## A survey of films with (001) faces for a prescribed ionisation energy

To find a crystal with an ionisation energy of 5.3 eV, within 0.2 eV, among 15 films with (001) faces, the candidates are calculated successively with HSE06@PBE in GPAW. The structures used here are those obtained from a previous relaxation with PBEsol. Earlier calculations provide the band gap for every candidate, as given in the following table.

| candidate | crystal structure | film | band gap (eV) |
|---|---|---|---|
| Na2Li3F5(001) | – | 10 Å, Na at the surface | 7.51 |
| Na2CdSnS4(001) | I-42m | 9.9 Å | 1.28 |
| TaNO(001) | C2/m | 12.8 Å | 2.91 |
| ZrO2(001) | I4_1/amd | 8.0 Å | 5.26 |
| NaSb(001) | P2_1/c | 11.0 Å | 1.34 |
| TaAlO4(001) | C2/m | 12.3 Å | 5.82 |
| CaSe(001) | rock salt | 11.8 Å | 3.26 |
| PbTe(001) | rock salt | 9.7 Å | 1.14 |
| GaCl2(001) | Pnna | 9.5 Å | 4.86 |
| LiMgN(001) | Pnma | 10.0 Å | 1.28 |
| MgGeO3(001) | C2/m | 18.7 Å | 4.39 |
| Zr2Hf3O10(001) | – | 8 Å, Zr at the surface | 4.92 |
| Si(001) | C2/m | 17.3 Å, H-capped | 1.35 |
| LiBr(001) | rock salt | 13.5 Å | 6.07 |
| Zr3Hf2O10(001) | – | 8 Å, Hf at the surface | 5.05 |

Earlier results for films with (001) faces show that those with a larger band gap mostly have a higher ionisation energy, and this guides the choice of candidates.

1. The first calculation, for NaSb(001), gives an ionisation energy of 3.8 eV.
2. The result lies below the target. A candidate with a larger band gap is therefore selected, namely CaSe(001), at 3.26 eV, and its calculation yields 5.4 eV.

Accordingly, this is the crystal that was looked for, and no further candidates need be examined.